**Pressure as a means of setting the density of Ta (bcc)**

The question addressed here is what pressure gives Ta (bcc) a density of 16.82 g/cm³, allowing a deviation of 0.02 g/cm³. It is answered by calculations with EAM in LAMMPS 22 Jul 2025. The available settings are limited to 0, 1.5, 3 and 4.5 GPa.

At 4.5 GPa, the initial calculation yields 17.16 g/cm³.

So far the value is too high. It is known that pressure raises the density. The search therefore continues with 3 GPa, and the result is 17.00 g/cm³.

The last two runs, joined by a straight line, point to approximately 1.3 GPa. At 1.5 GPa, the closest available setting, the value is 16.83 g/cm³.

The value 16.83 g/cm³ obtained at 1.5 GPa satisfies the target, so no further runs are required.

The runs described above are listed below in the order in which they were carried out.

```
pressure (GPa)  density (g/cm³)
4.5                       17.16
3                         17.00
1.5                       16.83
```